# A target maximum zone-centre phonon frequency without LO shift among crystals with the rutile structure

The question is which of 8 crystals with the rutile structure has a maximum zone-centre phonon frequency without LO shift of 919 cm⁻¹, to within 8 cm⁻¹. Candidates are calculated one after the other with PW91 in SIESTA.

The candidates and their known mean atomic masses are listed below.

| candidate | mean atomic mass (u) |
|---|---|
| TiO2 | 26.6 |
| PbO2 | 79.7 |
| WO2 | 71.9 |
| MnF2 | 31.0 |
| SiO2 | 20.0 |
| SnO2 | 50.2 |
| HfO2 | 70.2 |
| GeO2 | 34.9 |

Among crystals with the rutile structure, a higher mean atomic mass mostly goes with a smaller value of the maximum zone-centre phonon frequency without LO shift, according to earlier results. The search uses this relation.

The first candidate is PbO2. Its maximum zone-centre phonon frequency without LO shift comes out as 570 cm⁻¹.

The target lies above this value. The next crystal should have a lower mean atomic mass, and TiO2, at 26.6 u, is chosen. Its result is 777 cm⁻¹.

Too low a value calls for a lower mean atomic mass. The candidate SiO2, with 20.0 u, is calculated next and gives 914 cm⁻¹.

It meets the target of 919 cm⁻¹ within the tolerance. The search ends after three runs.